## The biaxial strain in the (010) plane at which Al2InAs2P (Imm2) reaches a target mean nearest-neighbour distance

The task is to set the biaxial strain in the (010) plane so that the mean nearest-neighbour distance of Al2InAs2P (Imm2) is 2.4490 Å, give or take 0.0020 Å. We use PBE calculations in VASP. Only the following settings are possible for the runs: -2.4, -1.2, 0, +1.2 and +2.4 %.

We begin with a run at 0 %. It gives 2.4456 Å.

It is known that stretching a crystal usually moves its atoms apart. The current value is too low, so the next setting was +1.2 %. This run gave 2.4541 Å. Between 0 % and +1.2 % there is no other setting. The target of 2.4490 Å lies between their results, but neither is within the tolerance. The closest is 0 %, with 2.4456 Å. A linear estimate gives about +0.5 %.